**Setting the mean nearest-neighbour distance of NiSi2 (fluorite) by adjustment of pressure**

This memo describes a search for the pressure at which NiSi2 (fluorite) has a mean nearest-neighbour distance of 2.286 Å, with a tolerance of 0.003 Å. The calculations use PBEsol in VASP 6.6.1. Only the following settings can be evaluated: 0, 4, 8, 12 and 16 GPa.

An initial run is made at 0 GPa and gives 2.334 Å. With the result too high, the next setting is chosen on the side indicated by physics: pressure usually brings the atoms closer together. The run at 4 GPa returns 2.315 Å. The direction was correct but the step too short. Continuing to 12 GPa gives 2.284 Å. This is within tolerance. The setting 12 GPa, giving 2.284 Å, is therefore accepted after three runs. If interpolated between the runs, exactly 2.286 Å would correspond to approximately 11.48 GPa.